Calculations with PBEsol in VASP 6.6.1, done one candidate at a time, were used to find which of 10 crystals that contain nitrogen has a minimum direct gap of 1.154 eV, within 0.100 eV. Known beforehand for each candidate is its mean atomic mass:

```
candidate,mean atomic mass (u)
Sc3GaInN5 (Imm2),39
Ti2SiN4 (Cc),26
ZrGe5N8 (R-3m),40
YScIn2N4 (I-4m2),52
Ca2NF (P-3m1),28
H4BrN (P-43m),16
SrTaNO2 (C2/m),63
LiMgN (Pnma),15
Sc2Al3BN6 (Cm),22
CsSeCN (Pnma),59
```

The choice is guided by earlier results for crystals that contain nitrogen, where a higher mean atomic mass mostly came with a smaller minimum direct gap.

1. The calculated minimum direct gap of Ti2SiN4, the first candidate, is 1.422 eV.
2. Too high, so next a crystal with a higher mean atomic mass: Ca2NF (28 u), which gives 1.669 eV.
3. The rule of thumb fails for Ca2NF: its result is further from the target, so mean atomic mass is not all that counts. Since the value is too high, a higher mean atomic mass is needed. Sc3GaInN5, with 39 u, gives 1.101 eV.

That is close enough to 1.154 eV to be within the tolerance, so this crystal is the one sought.